**Finding the biaxial strain in the (10-10) plane that gives ZnHgTeSe (R3m) the wanted volume per atom**

We look for the biaxial strain in the (10-10) plane that gives ZnHgTeSe (R3m) a volume per atom of 27.57 Å³, within 0.06 Å³. Each run is a PBEsol calculation in VASP 6.6.1. The available settings are -4.5, -3, -1.5 and 0 %. No other values can be used.

The first run is at 0 %. It gives 28.35 Å³.
So far the result is too high. We use a known fact here: stretching a crystal usually gives it more volume. This points to −3 %, which gives 27.56 Å³.
This is within the tolerance, so the search ends.